## Finding a crystal with a set Young's modulus among crystals of space group Cm

To find which of 11 crystals of space group Cm reaches a Young's modulus of 76.3 GPa within 2.0 GPa, we ran Stillinger-Weber calculations in LAMMPS 22 Jul 2025, one candidate at a time.

Each candidate's volume per atom had been calculated earlier. These values are given below.

```
candidate     volume per atom (Å³)
Cd4TeSeS2                   27.661
Cd6Te2Se3S                  29.143
Zn2HgSeS2                   22.614
Cd5SeS4                     25.383
ZnCd4S5                     23.741
ZnCd9Hg2S12                 24.437
ZnHg5Te3Se3                 29.898
Cd2Hg3Te3Se2                31.320
Zn2CdHg2Te5                 31.506
Hg7Te5SeS                   31.484
Zn3Hg3Te4Se2                28.884
```

The choice followed earlier results for crystals of space group Cm, in which a larger volume per atom was mostly accompanied by a lower Young's modulus.

A first calculation for ZnHg5Te3Se3 gave 47.3 GPa. This was too low, so a crystal with a smaller volume per atom came next: Cd5SeS4, whose volume per atom is 25.383 Å³. It gave 96.5 GPa. A linear estimate gave about 27.237 Å³ for the volume per atom. The closest candidate left was Cd4TeSeS2, with 27.661 Å³, and it came out at 78.3 GPa. The result was within the tolerance, and the search ended with this crystal.